The aim was a uniaxial stress of 16.6 GPa for WMo2N3 (C2/m), within 2.0 GPa, by adjusting the strain along [001] under uniaxial stress. All runs were SevenNet-0 calculations in SevenNet 0.13.0. I should mention that I'm limited to -2.4, -1.2, +1.2 and +2.4 %, and runs at any other setting aren't possible.

The first run, at +1.2 %, gave 8.4 GPa. Because more stretching needs more tensile stress, a value that is too low tells you which side of the range to search. I therefore went to +2.4 % and got 16.8 GPa. That falls within the tolerance, so no further runs were needed. Exactly 16.6 GPa would, by interpolation between the runs, correspond to about +2.37 %.